## Tuning the volume per atom of MnCoNi2 (Pmmm) by biaxial strain in the (010) plane

The question is which biaxial strain in the (010) plane brings the volume per atom of MnCoNi2 (Pmmm) to 11.45 Å³, with a tolerance of 0.01 Å³. It is answered with MEAM calculations in LAMMPS. No runs can be made at settings other than 0, +0.5, +1 and +1.5 %.

The search begins at 0 %, which gives 11.32 Å³. The next run uses +0.5 % and gives 11.36 Å³. It was chosen because the value so far is too low and stretching a crystal usually gives it more volume.

Fitting a straight line to the last two results puts the target near +1.63 %. The run is made at +1.5 %, the nearest available setting, giving 11.45 Å³. With this result the target of 11.45 Å³ is met within the tolerance, after three runs in total.